### Looking through crystals of space group I-4 for the right Debye temperature

Which of the 15 crystals of space group I-4 has a Debye temperature of 172 K, give or take 20 K? I checked one candidate at a time with LDA calculations in CP2K 2026.2. Below is the mean atomic mass of each candidate, which was known beforehand.

| candidate | mean atomic mass (u) |
|---|---|
| AlGa4As5 | 68.05 |
| In4Sb2AsP | 101.09 |
| Si4Ge5Sn | 59.42 |
| Si4GeSnC2 | 40.96 |
| AlGaAg2Se4 | 78.54 |
| Zn2GePbP4 | 66.81 |
| YInAg2S4 | 68.46 |
| ZnCdSn2Sb4 | 112.78 |
| BSbO4 | 32.76 |
| ZnAlGaSe4 | 68.28 |
| AlGaAg2S4 | 55.09 |
| Zn2GaPN4 | 35.94 |
| Cd2SiGeAs4 | 78.15 |
| BPS4 | 28.34 |
| CuAgHgSnSe4 | 100.83 |

The guide here was a trend from earlier results for crystals of space group I-4, in which a higher mean atomic mass mostly comes with a lower Debye temperature. First up was Zn2GePbP4, with a result of 354 K. To bring the value down, I chose CuAgHgSnSe4, with a higher mean atomic mass of 100.83 u, and it gave 191 K. Since this is within the tolerance, this crystal is the answer, found after two runs.